Here the mean nearest-neighbour distance of SrGa2 (P6/mmm) should come out at 2.8016 Å, within 0.0010 Å. The unknown is the strain along [1-100] under uniaxial stress. We search for it with r2SCAN runs in GPAW 26.7.0. Bear in mind that the runs are limited to -0.8, 0, +0.8 and +1.6 %.

To begin, we take +0.8 %. This yields 2.8194 Å. The result so far is too high. Physics gives a guide here: stretching a crystal usually moves its atoms apart. Following it, we choose 0 % and obtain 2.8164 Å. We have not gone far enough. The next run is at -0.8 %, a step further on. It returns 2.8020 Å. The result falls within the tolerance. No further runs are needed.